The question for SiH9C3Cl (P2_1/m) is at which biaxial strain in the (100) plane its band gap reaches 7.242 eV, within 0.004 eV. We answer it with HSE12s calculations in VASP. Before these calculations, the structures had already been relaxed with HSE06+D3. Only the settings 0, +1, +2 and +3 % are available for runs.

At +1 %, the starting point, the result is 7.295 eV. This is too high. A single run says nothing about which way the value moves, so we tried +2 % as well and got 7.273 eV. A straight line through the last two runs reaches the target at about +3.4 %. The nearest setting available is +3 %, and it gives 7.242 eV. The value is within the tolerance, and we stopped the search at this point, after three runs in total.

All runs mentioned above appear in the table below, in the same order in which they were made.

```
strain (%)  band gap (eV)
1                   7.295
2                   7.273
3                   7.242
```